### Finding a target Drude plasma energy among crystals that contain vanadium

This search covers 11 crystals that contain vanadium. The target is a Drude plasma energy of 5.2 eV, within 0.1 eV. We run PBEsol in GPAW for one candidate at a time.

We already know the Fermi velocity of every candidate from earlier calculations:

```
candidate	structure	mean Fermi velocity (×10⁵ m/s)
VN	WC type	2.50
TaVC2	R3m	3.37
ZrVC2	R-3m	4.04
V2B	CdI2 type	3.04
TiVSi2	P4/mmm	2.79
NbVCN	R3m	4.67
VB	Cmcm	3.98
VB2	P6/mmm	4.97
V2Sn	I4/mmm	3.22
V2Al	I4/mmm	2.77
VC	rock salt	4.75
```

We use a trend from earlier results. In crystals that contain vanadium, a higher Fermi velocity usually comes with a higher Drude plasma energy.

1. First we calculate VB2. Its Drude plasma energy is 6.1 eV.
2. The result is too high. Next comes a crystal with a lower Fermi velocity. We take NbVCN (4.67 ×10⁵ m/s) and get 5.2 eV.

This matches the target of 5.2 eV. The search ends here.